CoSi (P2_13): the biaxial strain in the (001) plane that gives a wanted density

Question: which biaxial strain in the (001) plane gives CoSi (P2_13) a density of 6.57 g/cm³, to within 0.01 g/cm³? Runs with VASP at the PBE level settle it. Runs are available only at -1, -0.5, 0, +0.5 and +1 %.

A first calculation at −1 % yields 6.73 g/cm³.

The value so far is too high. Since stretching a crystal usually lowers its density, the next setting is 0 %, which gives 6.65 g/cm³.

From a straight line through the last two runs, the estimate is +1.00 %. The run at +1 %, nearest to it, gives 6.57 g/cm³.

This lies close enough to the target of 6.57 g/cm³, and the search is complete after three runs.